Which of 9 crystals of four elements has a minimum direct gap of 0.374 eV, within 0.070 eV? The minimum direct gap was calculated for one candidate at a time with PBEsol in GPAW. Values of the mean nearest-neighbour distance from earlier calculations are available for all candidates and are shown in the table.

```
candidate,mean nearest-neighbour distance (Å)
LiAgP2S6 (C2),2.1458
Sr2MgMoO6 (Fm-3m),2.0944
BaTi2SnO6 (Amm2),1.9923
KSc2AgTe4 (P2/m),2.9427
Cs2PNO6 (Pm),1.7020
Ba3Nb4Pb3S16 (C2/m),2.4164
TaAlPb2O6 (P4/mmm),2.0846
CaZrAl2O6 (P4/mmm),1.9708
Zr2HfSiO8 (Amm2),1.9130
```

For crystals of four elements, earlier results indicate that the minimum direct gap is mostly smaller where the mean nearest-neighbour distance is larger. The choice of candidates follows this tendency.

The first candidate is CaZrAl2O6, whose minimum direct gap comes out as 2.403 eV. The next candidate is KSc2AgTe4, selected for its larger mean nearest-neighbour distance of 2.9427 Å, since the previous value was too high. Its result is 0.360 eV. Since the value is within the tolerance, this crystal is identified as the one sought, and no further candidates need to be examined.